Crystals that contain zinc with a desired formation energy

Using GPAW with PBE, we screen 10 crystals that contain zinc one by one for a formation energy of −0.96 eV/atom within 0.04 eV/atom. From earlier calculations, the candidates have the following mean nearest-neighbour distances:

```
candidate          mean nearest-neighbour distance (Å)
Zn12WMo (R-3m)                                   2.719
Zn6InBi (R-3m)                                   2.687
Zn2SeS (P6_3mc)                                  2.386
ZnIn4CdO8 (F-43m)                                2.152
Zn2PbO4 (spinel)                                 2.116
ZnSi2GeP4 (I-4)                                  2.311
Zn3HgTe4 (P3m1)                                  2.695
LiZnAl (P4mm)                                    2.765
ZnRh2Ge3 (Fmm2)                                  2.602
MgZnSeS (Pmm2)                                   2.434
```

Guided by earlier results, in which crystals that contain zinc with a larger mean nearest-neighbour distance mostly show a higher formation energy, the search proceeds accordingly.

1. We start with Zn12WMo, whose formation energy comes out as 0.01 eV/atom.
2. The result exceeds the target. Next is ZnIn4CdO8, with a smaller mean nearest-neighbour distance of 2.152 Å, which yields −1.46 eV/atom.
3. A linear estimate places the target near a mean nearest-neighbour distance of 2.345 Å. The closest remaining candidate, ZnSi2GeP4 at 2.311 Å, yields −0.08 eV/atom.

The search ends without a match. The results so far and the guiding rule place the wanted mean nearest-neighbour distance between 2.152 Å and 2.311 Å, but no untried candidate falls in this interval. The closest result is that of ZnIn4CdO8, at −1.46 eV/atom.